The goal is the share of O replaced by S that brings the formation energy of Li3AlGa2O6 (C2/m) to -1.03 eV/atom, within 0.06 eV/atom. We calculate with PBEsol in Quantum ESPRESSO. For this question, the data set offers runs at 0, 16.7, 50, 83.3 and 100 % and nowhere else.

We start at 83.3 % and obtain -1.19 eV/atom.

That is too low, and one run does not show which way to go, so a second run follows at 50 %. It gives -1.59 eV/atom.

A linear estimate from the last two runs puts the target near 97 %. We run at 100 %, the closest setting available, and obtain -1.05 eV/atom.

This lies within the tolerance, so the search stops.